Question: for which biaxial strain in the (0001) plane is the volume per atom of ZrTiN2 (R-3m) equal to 10.729 Å³, within 0.030 Å³? I settle it with calculations at the PBEsol level in Quantum ESPRESSO. Runs are only possible at -1.5, 0, +1.5 and +3 %.

A first run at 0 % yields 10.547 Å³. +3 % is the next setting I try, because the value is too low and stretching a crystal usually gives it more volume. It yields 10.922 Å³. I draw a straight line through the last two results. It meets the target near +1.5 %, so I run at +1.5 %, the closest setting, and get 10.735 Å³. That is close enough to the target of 10.729 Å³, and I stop.

I collect all of these runs in the following table, in the order in which I made them.

| strain (%) | volume per atom (Å³) |
|---|---|
| 0 | 10.547 |
| 3 | 10.922 |
| 1.5 | 10.735 |